For Zr2SiGeS2 (P-4m2), the aim is a mean nearest-neighbour distance of 2.61 Å within 0.01 Å. The biaxial strain in the (001) plane is varied, and each setting is calculated with PET-OMat-S in UPET. We were able to run the calculations at -1.6, -0.8, 0, +0.8 and +1.6 %, and at no other settings.

A first calculation at −0.8 % gives a value of 2.63 Å. Because stretching a crystal usually moves its atoms apart, a result that is too high tells us which side of the range to try next. We therefore choose −1.6 % and obtain 2.61 Å. The result is close enough to the target of 2.61 Å, and the search stops after two runs.